We look among 11 films with (100) faces for one with a minimum direct gap of 0.93 eV, within 0.10 eV. The minimum direct gap is calculated for one candidate at a time, with PBE in the unnamed code. For each candidate, the mean nearest-neighbour distance is known from earlier calculations. The values are as follows.

```
candidate       crystal structure    film  mean nearest-neighbour distance (Å)
Cu2GeSe3(100)                Imm2   4.0 Å                                 2.35
In2O3(100)                   C2/m  19.3 Å                                 2.09
B2Te5(100)                   I4/m  12.0 Å                                 2.37
Sr2HfSnO6(100)               I4/m  11.5 Å                                 2.14
Li2GeO3(100)               Cmc2_1  14.5 Å                                 1.81
BaZrO3(100)                I4/mcm  11.9 Å                                 2.17
Al2O3(100)                   C2/m  17.4 Å                                 1.80
HgCdSe2(100)               Pmn2_1  11.0 Å                                 2.65
SiGeN2O(100)                 P2_1   9.7 Å                                 1.69
La4S3N2(100)                 Pnnm  10.2 Å                                 2.53
AlGa4P5(100)                 Imm2   3.9 Å                                 2.30
```

Earlier results for films with (100) faces show that a larger mean nearest-neighbour distance mostly goes with a smaller minimum direct gap. This guides the choice.

We start with Al2O3(100). It gives 4.48 eV.

Too high, so a crystal with a larger mean nearest-neighbour distance is tried: HgCdSe2(100), at 2.65 Å, which gives 0.89 eV.

The result is close enough to 0.93 eV, so this is the crystal looked for.